## A crystal with the wanted formation energy among crystals that contain tin

Which of the 11 crystals that contain tin has a formation energy of −0.45 eV/atom, give or take 0.10 eV/atom? I checked one candidate at a time with HSE06 calculations in VASP.

For guidance I had the mean atomic mass of all candidates already, as in this table.

```
candidate,structure,mean atomic mass (u)
SnSiO4,P321,35.13
Sr2ZrSnO6,P4/mmm,48.12
Li2CdSnS4,I-42m,46.66
Cd3SnO,Pm-3m,94.39
Cd2SnPbP4,I-4,84.33
SnSiO4,P6_3mc,35.13
Zr3SnO8,I-42m,43.36
BaSnF6,R-3m,46.25
TaSn,zinc blende,149.83
Sn2Bi2O7,Fd-3m,69.76
ZrGe2SnO6,P4/mmm,45.12
```

Earlier results for crystals that contain tin show that those with a higher mean atomic mass mostly have a higher formation energy as well, so I used that to guide the choice. Starting with SnSiO4 (P321), I got a formation energy of −2.14 eV/atom. With the result too low, Cd2SnPbP4 came next because of its higher mean atomic mass (84.33 u). It gave −0.05 eV/atom. Going by a straight line through the last two results, a mean atomic mass of about 74.91 u should hit the target. That made Sn2Bi2O7, with 69.76 u, the next choice, and it gave −1.47 eV/atom. Unfortunately, the search ended without finding it. What the results and the search rule point to is a mean atomic mass between 69.76 u and 84.33 u, and there is no untested candidate left in that range. The closest value was that of Cd2SnPbP4, at −0.05 eV/atom.